This section searches 10 films that contain gallium for a crystal with an electron affinity of 4.45 eV, to within 0.05 eV. Each candidate in turn is calculated in GPAW with HSE06@PBE. Before these calculations, all structures were relaxed with PBEsol.

The table that follows lists the band gap of each candidate, taken from earlier calculations.

\begin{tabular}{lrrr}
\hline
candidate & crystal structure & film & band gap (eV) \\
\hline
GaIn3As2P2(010) & Cm & 6.2 Å & 1.01 \\
GaAlAs2(11-20) & P3m1 & 8.0 Å & 2.06 \\
Ga3AsP2(100) & Imm2 & 3.9 Å & 2.44 \\
GaAs(11-20) & wurtzite & 12.0 Å & 1.71 \\
GaInN2(11-20) & – & 7 Å, Ga at the surface & 1.88 \\
GaInP2(11-20) & R3m & 8.0 Å & 1.96 \\
GaPO4(110) & C222\_1 & 5.0 Å & 6.39 \\
Ga3InO6(100) & – & 12 Å, In at the surface & 3.69 \\
Ga2AsP(100) & Pmn2\_1 & 5.9 Å & 0.86 \\
Al3GaS6(010) & Cm & 5.4 Å & 2.87 \\
\hline
\end{tabular}

In the search that follows, one guide is the trend seen earlier for films that contain gallium: where the band gap is larger, the electron affinity is mostly smaller. A first calculation, for GaPO4(110), yields an electron affinity of 3.33 eV. Being too low, the value points to a smaller band gap. Accordingly, Ga3AsP2(100) (2.44 eV) is calculated next, giving 3.45 eV. The result lies below the target. The next candidate therefore has a smaller band gap, namely Ga2AsP(100) at 0.86 eV, and gives 4.71 eV. The linear estimate from the last two results is a band gap of about 1.19 eV. Closest to this among those left is GaIn3As2P2(010) at 1.01 eV, giving 4.44 eV. That matches the target of 4.45 eV within the tolerance, so this is the crystal that was looked for.